Which of the crystals that contain silicon has the minimum direct gap we are after?

Which of 11 crystals that contain silicon has a minimum direct gap of 5.96 eV, within 0.20 eV? To find out, we calculate the minimum direct gap with r2SCAN-L in VASP, one candidate at a time.

We can start from earlier results, which give the following values of mean nearest-neighbour distance for the candidates.

```
candidate,structure,mean nearest-neighbour distance (Å)
SiGeSn2O8,I-4m2,1.760
SiC,wurtzite,1.883
Ga2SiS,I-42d,2.393
Si3SnO8,Cmmm,1.807
Zr2HfSiC4,P3m1,2.061
SiS2,P3_221,2.137
SiSe2,C222_1,2.289
Ga2CdSiAs4,I-42m,2.428
HfSiO4,I4_1/amd,1.707
Zr2SiGeO8,I-4m2,1.764
SiGe,P-3m1,2.383
```

For crystals that contain silicon, earlier results show that mean nearest-neighbour distance and minimum direct gap tend to move in opposite directions: a larger mean nearest-neighbour distance mostly means a smaller minimum direct gap. We use this to pick the next candidate. The search begins with Ga2CdSiAs4, giving 0.56 eV. Since the value falls short, we look for a smaller mean nearest-neighbour distance and choose HfSiO4, with 1.707 Å. Its result is 5.98 eV. That matches the target of 5.96 eV, so this crystal is the one the search was after.